Goal: find the share of Sc replaced by Mn at which the bulk modulus of ScS (rock salt) reaches 104.2 GPa, within 1.0 GPa. Calculations with r2SCAN in VASP 6.6.1 answer this. Runs are possible only at 0, 25, 50, 75 and 100 %.

At 100 % the result is 75.9 GPa.

First run at an end of the range: too low. Remaining settings all lie on one side, and 50 % is next, with 94.1 GPa.

Drawing a straight line through the last two results puts the target near 22 %. Next run at 25 %, the nearest available, gives 100.9 GPa.

The last change moved toward the target without reaching it, so 0 % is next and gives 106.5 GPa.

Search ends without a match. 104.2 GPa lies between the results of the neighbours 0 % and 25 %, yet both miss the tolerance. 0 % comes closest at 106.5 GPa, and linear interpolation puts the target near 10 %.